Calculations with HSE06@PBE in GPAW, done for one candidate at a time, are used to find which of 12 crystals that contain gallium has a minimum direct gap of 1.1 eV, within 0.1 eV. Structural relaxation preceded the calculations and was done with PBE. The following table lists the known mean atomic mass of every candidate.

| candidate | mean atomic mass (u) |
|---|---|
| AlGaO3 (I4/mcm) | 28.94 |
| YAlGa2N4 (P-42m) | 38.92 |
| Ga7Sb3P4 (Cm) | 69.80 |
| AlGa2TlP4 (Pm) | 61.84 |
| Ga2InBN4 (P3m1) | 40.14 |
| Ga5InAsP5 (P3m1) | 57.77 |
| Ga3AlN4 (Pm) | 36.52 |
| LuYGa2O6 (I-42m) | 49.93 |
| GaIn3O6 (R-3) | 51.02 |
| Ga2PCl (Pmn2_1) | 51.47 |
| Ga3AlAs4 (Amm2) | 66.98 |
| GaIn3P4 (Cm) | 67.26 |

Earlier results for crystals that contain gallium show that those with a higher mean atomic mass mostly have a smaller minimum direct gap. This guides the choice of candidates. For Ga5InAsP5, the first candidate, the result is 1.5 eV. With the value above the target, AlGa2TlP4 is tried next for its higher mean atomic mass of 61.84 u. The result is 1.4 eV. The next candidate, Ga3AlAs4, has a higher mean atomic mass (66.98 u), as the last result was too high. It gives 1.1 eV. The target of 1.1 eV is met within the tolerance by this crystal, and no further candidates are needed.